Calculations with PBE in Quantum ESPRESSO are used to locate the share of Mg replaced by Zn at which the lattice parameter c of MgSiN2 (Pna2_1) reaches 5.0444 Å to within 0.0020 Å. Runs are limited to 0, 25, 50, 75 and 100 %, and no intermediate settings are available.

The first run, at 0 %, gives 5.0307 Å. A value that is too low at the outermost setting leaves only one direction for the search. The next run therefore used 25 %, and the value obtained was 5.0430 Å. The target value is thus reached within the tolerance, and the search ends at this point.